At what strain along [100] under uniaxial stress does the volume per atom of TiTaWMo (Pmmn) reach 16.463 Å³, within 0.020 Å³? Calculations with r2SCAN in VASP were used to find out. Calculations are available only at the following settings: -3, -1.5, 0, +1.5 and +3 %.

The first run, at 0 %, gives 16.387 Å³. The value so far is too low. Since stretching a crystal usually gives it more volume, the next setting to try is +1.5 %, which gives 16.462 Å³. The search is finished: the result lies within the tolerance, reached in two runs.